# The mean nearest-neighbour distance of Ba2NbSnO6 (P4/mmm) as we varied the biaxial strain in the (001) plane

We wanted to find the biaxial strain in the (001) plane at which Ba2NbSnO6 (P4/mmm) had a mean nearest-neighbour distance of 2.208 Å, give or take 0.002 Å. For that we ran PET-MAD-S 1.6 in UPET. Only the settings -2.25, -1.5, -0.75 and 0 % are admissible for the calculations.

To begin with we ran at -2.25 %, and the result was 2.192 Å. At this point the value was too low. We knew that stretching a crystal usually moves its atoms apart, so we moved to -1.5 %, which gave 2.203 Å. We were moving the right way without getting there yet, so we pushed on to -0.75 % and got 2.212 Å. So the search ended without a setting that hit 2.208 Å. The results for -1.5 % and -0.75 % sat on either side of it, and no setting lay between those two. Neither was within the tolerance. The nearer was -0.75 %, giving 2.212 Å. By linear interpolation the target would have been reached at about -1.08 %.